To identify which of 9 crystals that contain arsenic had an effective electron mass of 0.68 mₑ within 0.02 mₑ, the candidates were calculated individually with PBEsol in VASP. For each candidate, the minimum direct gap obtained in earlier calculations is listed in the table that follows.

\begin{tabular}{lrr}
\hline
candidate & structure & minimum direct gap (eV) \\
\hline
In6AsP5 & P-4m2 & 0.4 \\
AlGa4As3P2 & R3m & 0.9 \\
Al2InAs3 & Cm & 1.0 \\
Al2Ga2SbAs3 & Fmm2 & 0.7 \\
BAsO4 & I-4 & 4.8 \\
Al4GaInAs6 & P3m1 & 0.6 \\
Sr2Ca2As2O & Cmm2 & 1.2 \\
Na2AsPH8O10 & Pm & 4.3 \\
Al5In2As7 & I-4m2 & 1.0 \\
\hline
\end{tabular}

Earlier work on crystals that contain arsenic had shown a general tendency for a larger minimum direct gap to accompany a larger effective electron mass, and the search followed this tendency.

1. Starting with Al2InAs3, the calculation gave 0.08 mₑ.
2. As the value fell short of the target, the next candidate was BAsO4, whose minimum direct gap was larger at 4.8 eV. The result was 0.67 mₑ.

The crystal was therefore the one sought, and the search concluded.